In this part we want to find which of 12 films that contain arsenic has an ionisation energy of 5.673 eV, within 0.040 eV. The ionisation energy is calculated for one candidate at a time with r2SCAN in the unnamed plane-wave code.

Here are the mean nearest-neighbour distances of all the candidates, as found in earlier calculations.

```json
[
  {"candidate": "SrRu2As2(100)", "crystal structure": "I4/mmm", "film": "4.2 Å", "mean nearest-neighbour distance (Å)": 2.549},
  {"candidate": "Al4GaAs5(010)", "crystal structure": "Cm", "film": "8.0 Å", "mean nearest-neighbour distance (Å)": 2.430},
  {"candidate": "In5Sb2AsP2(11-20)", "crystal structure": "R3m", "film": "6.5 Å", "mean nearest-neighbour distance (Å)": 2.628},
  {"candidate": "Ga4BSb2As3(11-20)", "crystal structure": "R3m", "film": "6.0 Å", "mean nearest-neighbour distance (Å)": 2.391},
  {"candidate": "Mn2As2O7(110)", "crystal structure": "C2/m", "film": "15.7 Å", "mean nearest-neighbour distance (Å)": 1.760},
  {"candidate": "GaInAs2(11-20)", "crystal structure": "P3m1", "film": "8.3 Å", "mean nearest-neighbour distance (Å)": 2.496},
  {"candidate": "Al6As5P(010)", "crystal structure": "Cm", "film": "18.1 Å", "mean nearest-neighbour distance (Å)": 2.413},
  {"candidate": "Ba2MgAs2(100)", "crystal structure": "Cmc2_1", "film": "9.1 Å", "mean nearest-neighbour distance (Å)": 2.849},
  {"candidate": "Al2GaInSbAs3(010)", "crystal structure": "Cm", "film": "10.4 Å", "mean nearest-neighbour distance (Å)": 2.490},
  {"candidate": "GaAlAs2(11-20)", "crystal structure": "P3m1", "film": "12.0 Å", "mean nearest-neighbour distance (Å)": 2.429},
  {"candidate": "ZnSnAsP(010)", "crystal structure": "Cc", "film": "4.1 Å", "mean nearest-neighbour distance (Å)": 2.387},
  {"candidate": "Al2In3As5(11-20)", "crystal structure": "R3m", "film": "8.4 Å", "mean nearest-neighbour distance (Å)": 2.527}
]
```

Among films that contain arsenic, earlier results show that a lower ionisation energy is mostly found where the mean nearest-neighbour distance is larger. This guided our choice.

We started with In5Sb2AsP2(11-20), which gives 5.109 eV.

The value is below the target, so we picked Al6As5P(010), which has a smaller mean nearest-neighbour distance (2.413 Å). Its result is 5.664 eV.

This matches 5.673 eV within the tolerance, so the search is over.